Dependence of the volume per atom of MoSnSe2S2 (P-6m2) on biaxial strain in the (0001) plane

The aim is to find the biaxial strain in the (0001) plane at which the volume per atom of MoSnSe2S2 (P-6m2) reaches 20.795 Å³, within 0.040 Å³. Calculations with LDA in SIESTA are used to answer this. Because the runs were restricted to 0, +1, +2 and +3 %, intermediate settings are not considered here.

The first run, at 0 %, gives 20.474 Å³. Given that stretching a crystal usually gives it more volume, and that the present value is too low, the setting +1 % follows. Its result is 20.776 Å³. In total two runs were needed, as this result falls within the tolerance.